**The share of Ca replaced by Mg that gives CaO (rock salt) a chosen volume per atom**

At what share of Ca replaced by Mg does CaO (rock salt) have a volume per atom of 13.7 Å³, within 0.2 Å³? PBEsol runs in VASP are used to find out. At 0, 25, 50, 75 and 100 % a run is possible, and at no other setting.

Starting at 25 % yields 12.7 Å³. The value falls short of the target. To find the direction, a second run is made at 50 %. Result: 11.8 Å³. The result drifted from the target. Reversing to 0 % gives 13.6 Å³. This lies within the tolerance. Done in three runs.